The search seeks, among 13 crystals of space group C2/m, one with a density of 4.97 g/cm³ to within 0.30 g/cm³, calculating each candidate in turn with MACE-MPA-0 in MACE.

The candidates, with their known mean atomic mass:

```
candidate   mean atomic mass (u)
Ba2SnPbO6                     70
AgPS3                         47
SiGe3                         61
Mn2Fe3                        55
K4AgAuBi2                    110
Sc3AlN4                       27
Li3NbCu4O8                    31
Mg3CuO4                       25
NiCu4                         63
Co5Pd2                        73
Ti2SiGe                       49
Hf2V2CN3                      64
BaSrAl8                       44
```

Candidates are selected according to a trend among crystals of space group C2/m: earlier results show that a higher mean atomic mass mostly goes with a higher density.

1. Calculation begins with Sc3AlN4, whose density is 4.20 g/cm³.
2. To raise the result, Li3NbCu4O8, with a higher mean atomic mass of 31 u, is calculated next: 5.11 g/cm³.

It is thus the crystal sought, found after two runs.